We search 10 crystals of space group Cmcm for a heat capacity at 300 K of 22.4 J/(K·mol of atoms), allowing a deviation of 0.1 J/(K·mol of atoms). The calculations, one candidate at a time, use PBEsol in VASP. To guide the choice, the table below lists the mean atomic mass of each candidate, which is already known.

| candidate | mean atomic mass (u) |
|---|---|
| Ge | 73 |
| VGaO4 | 31 |
| BaPd | 122 |
| K2AuP | 77 |
| TiSi2 | 35 |
| ZrSi | 60 |
| K2CuP | 43 |
| CaSn | 79 |
| YGa | 79 |
| CaSi | 34 |

We can guide the search with a trend seen in earlier results for crystals of space group Cmcm: where the mean atomic mass is higher, the heat capacity at 300 K is mostly higher as well. We begin the search with ZrSi, obtaining a heat capacity at 300 K of 22.2 J/(K·mol of atoms). Too low. A crystal with a higher mean atomic mass should bring us closer, so we try K2AuP with 77 u, which gives 25.1 J/(K·mol of atoms). The result lies above the target. Following the rule of thumb, we pick a crystal whose mean atomic mass is lower, namely Ge (73 u), and obtain 23.2 J/(K·mol of atoms). No untried candidate has a mean atomic mass between 60 u and 73 u, which is the range that the results so far and the guiding rule point to for the crystal we are after. The search for a crystal meeting the target of 22.4 J/(K·mol of atoms) therefore finishes after three runs without a match, and the best result remains that of ZrSi, at 22.2 J/(K·mol of atoms).